Finding the biaxial strain in the (100) plane that gives PbBiClO2 (Cmcm) a chosen band gap

For PbBiClO2 (Cmcm), we search for the biaxial strain in the (100) plane at which the band gap equals 2.04 eV within 0.01 eV. All runs use PBE in Quantum ESPRESSO. The calculations start from structures already relaxed with PBEsol. The set of possible settings consists of -3, -2, -1 and 0 % and nothing in between.

A first run at -3 % returns 1.88 eV.
Since the first run sits at the end of the range and falls short, the next step goes the only way left. We try -1 % and obtain 1.99 eV.
The last two runs, joined by a straight line, reach the target near -0.1 %. The run at 0 %, the nearest setting, returns 2.04 eV.
That is close enough to the target 2.04 eV, and the search ends. It takes three runs in total.